I looked for the biaxial strain in the (0001) plane at which the minimum direct gap of SiGe (wurtzite) hits 0.636 eV (tolerance 0.020 eV), using PBE in GPAW 26.7.0. Runs are only available at -2.4, -1.6, -0.8 and 0 %.

I started at -2.4 % and got 0.780 eV.

The value from the first run, at the edge of the available settings, is too high. That leaves one direction only, and -0.8 % gives 0.500 eV.

A linear estimate from the last two runs points to about -1.58 %, so I ran the nearest setting, -1.6 %: 0.640 eV.

That meets the target of 0.636 eV within the tolerance, so no further runs are needed.